For TaCu3S4 (P-43m), the lattice parameter a should come to 5.54 Å, within 0.01 Å, and the task is to find the share of S replaced by Se that does this. Calculations are made with PBEsol in Quantum ESPRESSO. For reference, the settings that can be run are 0, 25, 50, 75 and 100 %. Values in between cannot be computed directly.

I start at 50 %, which gives 5.50 Å.

This is below the target. To see how the value responds, I run at 25 % as well and get 5.46 Å.

A linear estimate from the last two points puts the target near 75 %. I run at 75 %, the closest setting, and get 5.54 Å.

The target of 5.54 Å is now met within the tolerance, so the search ends after three runs.